For Si (diamond), we search for the biaxial strain in the (111) plane that gives a volume per atom of 20.49 Å³, with a tolerance of 0.05 Å³. The calculations use spline MEAM in LAMMPS 22 Jul 2025. Calculations are limited to this set: -2, -1, 0, +1 and +2 %.

We start at −1 % and get 19.72 Å³. It helps to remember that stretching a crystal usually gives it more volume. Our value is too low, so 0 % is the next setting on the right side, and it gives 20.02 Å³.

Drawing a straight line through the last two results, the target lies near +1.6 %. The nearest available setting, +2 %, gives 20.51 Å³. That is close enough to 20.49 Å³, and the search ends after three runs.